Our goal: tune the biaxial strain in the (0001) plane until the density of Al2In (CdI2 type) comes to 4.85 g/cm³, to within 0.01 g/cm³. Each run is a WC calculation done in SIESTA. Keep in mind that runs are possible only at -3, -2, -1 and 0 %, and at no other setting.

We begin at 0 %, which gives 4.72 g/cm³. The value so far is too low. We know that stretching a crystal usually lowers its density, so the next setting should be on the side this points to. That is −1 %, and it gives 4.79 g/cm³.

From the last two runs, a linear estimate says about −1.9 %. We go to −2 %, as close as we can get, and the result is 4.85 g/cm³. That is within the tolerance, and the search stops after three runs.